Search over biaxial strain in its plane for a target minimum optical phonon frequency in Al2BN3 (single layer)

For Al2BN3 (single layer), the biaxial strain in its plane was sought at which the minimum optical phonon frequency equalled 211.17 cm⁻¹ to within 4.00 cm⁻¹. All runs used PBEsol in GPAW 26.7.0. The available runs covered -2, -1, +1 and +2 %, and nothing in between or beyond.

A first calculation at −1 % returned 158.68 cm⁻¹. The first value was below the target. A probe at +1 % was made next and yielded 202.73 cm⁻¹. The step had not gone far enough. Going on to +2 % gave 213.81 cm⁻¹. The search ended at +2 %, where 213.81 cm⁻¹ met the target. It required three runs in all. Interpolated between the runs, exactly 211.17 cm⁻¹ would have been reached at about +1.76 %.